We looked for a crystal among 15 crystals that contain silver whose formation energy is −0.389 eV/atom, with a tolerance of 0.070 eV/atom. Each candidate was calculated in turn with r2SCAN in VASP 6.6.1. We start from the mean nearest-neighbour distances of the candidates, which were calculated before:

```
candidate           mean nearest-neighbour distance (Å)
Ag3PSe4 (Pmn2_1)                                  2.373
NiCuAg4Sn2 (Pm)                                   2.692
NiCu2Ag (P4/mmm)                                  2.600
Al4AgAu2Pt (P2_1)                                 2.543
Na4Ag5P3 (P-1)                                    2.493
Y3ZnAg2 (P-3m1)                                   3.087
AgGeBO4 (I-4)                                     1.643
AgPb3 (Fm-3m)                                     3.307
MgAg2C2O6 (R-3)                                   1.562
Ag6AsPO8 (P23)                                    1.899
InAgS2 (R-3m)                                     2.682
Ti2Cu5AgMo2 (P4mm)                                2.588
Ag2CO3 (P6_3/mmc)                                 1.698
ZnAgPO4 (I-4)                                     1.719
CdAgAsS3 (Cc)                                     2.354
```

For crystals that contain silver, a larger mean nearest-neighbour distance usually goes along with a higher formation energy, based on earlier results. This helped us choose the next candidate.

First we calculated Ag6AsPO8: −1.012 eV/atom. This is too low, so next we tried a crystal with a larger mean nearest-neighbour distance: Ag3PSe4, whose mean nearest-neighbour distance is 2.373 Å. It gives −0.160 eV/atom. A linear estimate based on the last two results gives a mean nearest-neighbour distance of about 2.246 Å. Of the remaining crystals, CdAgAsS3 is closest at 2.354 Å, and its result is −0.381 eV/atom. Since this is within the tolerance of the target, we can stop here.